## Finding a crystal with a given effective electron mass among crystals that contain yttrium

Question: which of 11 crystals that contain yttrium has an effective electron mass of 0.08 mₑ, within 0.02 mₑ? The effective electron mass is calculated for one candidate at a time with PBE in VASP.

Known band gap per candidate, taken from previous calculations:

```
candidate	band gap (eV)
KYSn2O6 (P4/mmm)	1.2
YSc2InN4 (P4mm)	0.4
YMg4NbO8 (I-4)	3.1
YAl3Ga2N6 (Pmm2)	0.4
YAl4N5 (R-3m)	0.4
YScAl2O6 (P3m1)	3.0
YSc3Al2N6 (Cm)	0.6
YAlN2 (P4/mmm)	0.3
La2YAlO6 (Pm)	3.2
LaYGa2O6 (P4/mmm)	3.0
YSc2In2N5 (Cmcm)	0.8
```

For crystals that contain yttrium, band gap and effective electron mass have mostly risen together in earlier results: a larger band gap, a larger effective electron mass. Candidates are picked accordingly.

For La2YAlO6, calculated first, the result is 0.55 mₑ.

Since the value is above the target, YAlN2 follows, with its smaller band gap of 0.3 eV. It gives 0.07 mₑ.

This crystal is the one sought. Search complete.